Searching crystals of space group Pm for a wanted transverse speed of sound

In this exercise, the transverse speed of sound of 12 crystals of space group Pm is calculated one at a time with MACE-MPA-0 in MACE 0.3.16 until one comes within 0.05 km/s of 2.11 km/s. Each candidate's mean atomic mass is given below. It does not need to be calculated:

```
candidate,mean atomic mass (u)
Zn3Ag3GeSn,88.89
Al2GaIn2As2P3,59.61
NiPd3Pt2Si3,94.71
In6As5P,91.21
Pd4Si3Ge,72.82
Fe3Pt5,142.87
NiPd2IrSi4,72.01
BaZrAl4Si3Ge,49.34
Ni2PtIrSi4,77.13
TaNbMo2As8,88.76
Mg3Cu5O8,32.41
AlCd2Pd,89.56
```

The choice is guided by earlier results for crystals of space group Pm, where a lower transverse speed of sound is mostly found together with a higher mean atomic mass. We start with Ni2PtIrSi4. Its transverse speed of sound comes out as 2.87 km/s. Too high. A higher mean atomic mass is needed, so NiPd3Pt2Si3 (94.71 u) is next, giving 2.11 km/s. Since the result lies within the tolerance, the search is over and this crystal is the one sought.